Locating a crystal with a set Young's modulus among crystals of space group P3m1 that contain sulfur

Objective: a Young's modulus of 37.4 GPa ± 3.0 GPa among 13 crystals of space group P3m1 that contain sulfur. Method: PET-OMat-S+D3(BJ) in UPET, one candidate per run. For each candidate, the volume per atom from earlier calculations is as follows.

| candidate | volume per atom (Å³) |
|---|---|
| Hg2TeS | 30.5 |
| Ge2Sn2SeS7 | 21.6 |
| Zr2Sn3Se5S5 | 23.9 |
| Ga2Tl2Se3S | 26.7 |
| Zn3CdSe2S2 | 22.4 |
| Al3GaIn4Se6S2 | 25.8 |
| Zn2TeS | 23.7 |
| Be3HgSeS3 | 17.1 |
| Zn3CdTe2SeS | 26.0 |
| Mo4Te2Se3S3 | 19.8 |
| Cd2TeS | 29.8 |
| Zr4Se3S5 | 22.8 |
| Pt4SeS7 | 17.6 |

In earlier results for crystals of space group P3m1 that contain sulfur, volumes per atom and Young's moduli mostly moved in opposite directions: a larger volume per atom, a lower Young's modulus. This trend guides the selection here.

Run 1: Cd2TeS, 32.6 GPa.

Below target. The next candidate, Ga2Tl2Se3S, has a smaller volume per atom of 26.7 Å³ and returns 38.2 GPa.

The search ends here with this crystal. Total: two runs.